The aim here is to find the biaxial strain in the (001) plane at which AgAu3 (Cu3Au type) attains a volume per atom of 16.92 Å³, to within 0.01 Å³. The answer comes from calculations with PBEsol, run in the unnamed code. Within this study, a crystal can be computed at 0, +0.5, +1 and +1.5 % only.

At 0 %, the starting point, the calculation returns 16.87 Å³. It is well established that stretching a crystal usually gives it more volume. As the current result was too low, the setting +1 % was the sensible next choice, and it returned 16.96 Å³. A straight line through the last two runs reaches the target at about +0.56 %. The nearest available setting is +0.5 %, which gives 16.92 Å³. The value is acceptably close to 16.92 Å³, and no further runs are required.

The runs described above are gathered here in a single table, arranged in the order of their execution.

```
strain (%)  volume per atom (Å³)
0                          16.87
1                          16.96
0.5                        16.92
```